### Finding the biaxial strain in its plane at which Si3H (single layer) reaches a target ionisation energy

Target: an ionisation energy of 5.148 eV ± 0.020 eV for Si3H (single layer). Runs with HSE06 in Quantum ESPRESSO vary the biaxial strain in its plane until the target is met. Structure relaxation precedes these calculations and uses LDA. Runs are possible only at -2, -1, 0, +1 and +2 %.

The first run, at 0 %, gives 4.998 eV. The value is too low. To learn which way it moves, we run at -1 % as well and obtain 4.897 eV.

That step went in the wrong direction. A run on the opposite side, at +1 %, gives 5.087 eV. The linear estimate from the last two runs is about +1.6 %. We run at +2 %, the closest available setting, and get 5.162 eV. The result is close enough to the target of 5.148 eV. The search stops here.

Here are the runs, listed in the order in which they were carried out.

```
strain (%)	ionisation energy (eV)
0	4.998
-1	4.897
1	5.087
2	5.162
```